For Ba2TaBiO6 (I4/m), the strain along [001] under uniaxial stress is sought at which the density equals 8.083 g/cm³ to within 0.006 g/cm³. The runs use PET-OMAD-S in UPET. Calculations can be done at -1.2, 0, +1.2 and +2.4 % and at no other setting.

The first value, obtained at 0 %, is 8.120 g/cm³. It is known that stretching a crystal usually lowers its density. With the current value too high, the search continues at +1.2 %, which yields 8.079 g/cm³. The result lies close enough to 8.083 g/cm³, so the search stops after two runs. Interpolation between the runs places an exact value of 8.083 g/cm³ at about +1.08 %.